## Finding a crystal with a given formation energy among crystals that contain gallium

We searched 9 crystals that contain gallium for one with a formation energy of -0.728 eV/atom, within 0.030 eV/atom, computing the formation energy of each candidate in turn with PBEsol in VASP 6.6.1.

Earlier calculations give the volume per atom of each candidate, listed below.

| candidate | volume per atom (Å³) |
|---|---|
| GaIn4As5 (I-4) | 27.04 |
| Ga2AgAsSeS (C222_1) | 22.66 |
| Al6GaInAs8 (P1) | 23.49 |
| ScGa5N6 (P-4m2) | 11.83 |
| BaAlGaCl2O3 (P-62c) | 16.44 |
| Al3Ga3AsN5 (Cm) | 12.55 |
| NaGaHg2Se3S (Cm) | 26.73 |
| Ga2InBi3 (P-3m1) | 26.40 |
| GaSi (wurtzite) | 20.80 |

In earlier results for crystals that contain gallium, the formation energy was mostly higher where the volume per atom was larger. The search uses this as a guide. For GaSi, the first candidate, the formation energy is 0.300 eV/atom. This is too high, so we turned to a crystal with a smaller volume per atom: ScGa5N6, whose volume per atom is 11.83 Å³, gives -0.769 eV/atom. A linear estimate from the last two results points to a volume per atom of about 12.17 Å³. Among those left, Al3Ga3AsN5 (12.55 Å³) is closest, with a result of -0.717 eV/atom. The result falls within the tolerance, so this is the crystal the search was looking for.